One of 10 crystals of space group Cm that contain sulfur is to be found whose formation energy is -0.2742 eV/atom, to within 0.0300 eV/atom. PBE+D3(BJ) calculations in VASP treat one candidate at a time. Earlier calculations give the volume per atom of each candidate:

<table>
<tr><th>candidate</th><th>volume per atom (Å³)</th></tr>
<tr><td>Al3Se2S</td><td>23.5</td></tr>
<tr><td>Ga4Te2SeS</td><td>26.4</td></tr>
<tr><td>In4Te2SeS</td><td>31.5</td></tr>
<tr><td>Zr2Se3S</td><td>23.8</td></tr>
<tr><td>Ga2In2TeS3</td><td>26.7</td></tr>
<tr><td>Mo3Te2S4</td><td>19.4</td></tr>
<tr><td>Ti2SeS3</td><td>18.8</td></tr>
<tr><td>Al4Te2SeS</td><td>26.7</td></tr>
<tr><td>Al2GaSe2S</td><td>23.5</td></tr>
<tr><td>In3Sb3Te5SeS3</td><td>27.5</td></tr>
</table>

Earlier results for crystals of space group Cm that contain sulfur show that those with a larger volume per atom mostly have a higher formation energy. This guides the choice. First candidate: Ga4Te2SeS, with -0.4475 eV/atom. The result is below the target. A larger volume per atom is needed, so In3Sb3Te5SeS3 (27.5 Å³) comes next and gives -0.2902 eV/atom. With this result the target -0.2742 eV/atom is met, and this crystal is the answer.